I want to know at what shear strain between [100] and [001] the mean nearest-neighbour distance of KSnO3 (P4mm) comes to 2.1434 Å, within 0.0007 Å, and I determine this from PET-MAD-S 1.6 calculations run in UPET. Runs are available only at 0, +1.8, +3.6 and +5.4 %.

Starting point: 0 %, with a result of 2.1481 Å. The first run was at the end of the setting range, and its value was too high. With only one direction left, I moved to +3.6 %, which gave 2.1387 Å. From the last two runs, a linear estimate points to about +1.8 %, so I chose +1.8 % as the nearest available setting. It gives 2.1435 Å. That meets the target within tolerance. I ended the search after three runs.

The complete run log, in order of execution, is as follows.

```
strain (%)  mean nearest-neighbour distance (Å)
0                                        2.1481
3.6                                      2.1387
1.8                                      2.1435
```